**Search over pressure for a wanted density of LiZnF3 (Cmcm)**

Calculations with MACE-MPA-0 in MACE determine the pressure that brings the density of LiZnF3 (Cmcm) to 4.2 g/cm³ within 0.1 g/cm³. Of all settings, only 0, 4, 8 and 16 GPa can be used for runs.

At 0 GPa the value is 4.0 g/cm³. As pressure raises the density, a value that is too low points to 4 GPa. That run gives 4.2 g/cm³. That matches 4.2 g/cm³ within tolerance, and the search stops here, after two runs.